Using UPET at the PET-OMat-S level, we searched for the shear strain between [010] and [100] giving HfTiSi4 (Amm2) a mean nearest-neighbour distance of 2.542 Å, within 0.001 Å. Only 0, +1.2, +2.4 and +3.6 % can be used as settings for the runs.

A first calculation at +1.2 % yields 2.531 Å. The value lies below the target, so a second point at 0 % was calculated to fix the direction. It gives 2.541 Å. That meets the tolerance, and the search finishes after two runs.